Calculations in VASP with PBEsol are used here. They should find the pressure at which SrHfO3 (R3m) reaches a volume per atom of 13.74 Å³, within 0.06 Å³. For this search, the available settings are 0, 5, 10 and 20 GPa. Values in between cannot be calculated.

Run one is at 5 GPa. It yields 13.38 Å³. Our value is too low. Because pressure lowers the volume per atom, the search moves toward 0 GPa. That run gives 13.75 Å³. The result matches 13.74 Å³ within the tolerance. We stop here. An interpolation between runs suggests exactly 13.74 Å³ at roughly 0.14 GPa.